### Searching over the strain along [100] under uniaxial stress for a target minimum direct gap in GaIn3Se4 (Pm)

We look for the strain along [100] under uniaxial stress that brings the minimum direct gap of GaIn3Se4 (Pm) to 0.41 eV, with a tolerance of 0.01 eV, using PBE+D3(BJ) calculations in GPAW. Calculations are possible at -3.6, -2.4, -1.2 and 0 %, but not at any setting in between.

We start at 0 %, which gives 0.33 eV.

At the extreme setting the value is too low. With no setting further out to try, the search has to continue on the opposite side, and -1.2 % is the next candidate. Its result is 0.41 eV.

The target of 0.41 eV is met within the tolerance, and the search ends here.